Finding the strain along [010] under uniaxial stress that gives Al5Ga2InSb2As6 (Pm) a chosen volume per atom

The volume per atom of Al5Ga2InSb2As6 (Pm) is to reach 24.69 Å³ within 0.02 Å³. The strain along [010] under uniaxial stress needed is found by calculations with PBEsol in VASP 6.6.1. Of all settings, only -2, -1, 0, +1 and +2 % can be used for runs.

Run 1 at 0 %: 24.94 Å³. Current value: too high. Because stretching a crystal usually gives it more volume, the search moves to -1 % and obtains 24.82 Å³. A straight line through the last two runs reaches the target at about -2.1 %. The nearest available setting, -2 %, gives 24.69 Å³. That matches 24.69 Å³ within tolerance, and the search stops here, after three runs.

Below are all runs, in the order they were made.

```
strain (%),volume per atom (Å³)
0,24.94
-1,24.82
-2,24.69
```